### Tuning the minimum direct gap of GaAlP2 (P3m1) by biaxial strain in the (0001) plane

I want to find the biaxial strain in the (0001) plane at which GaAlP2 (P3m1) has a minimum direct gap of 1.32 eV, within 0.03 eV. For this, I run PBEsol+D3 calculations in SIESTA. The protocol allows runs at -2, -1, 0, +1 and +2 % and at no other settings.

Run 1 is at 0 %. It gives 1.64 eV. The value is above the target, and one run does not show the direction. A second run at −2 % gives 1.91 eV. A straight line through the last two runs reaches the target at about +2.4 %. The nearest available setting is +2 %, which gives 1.31 eV. This is within the tolerance, so I stop here.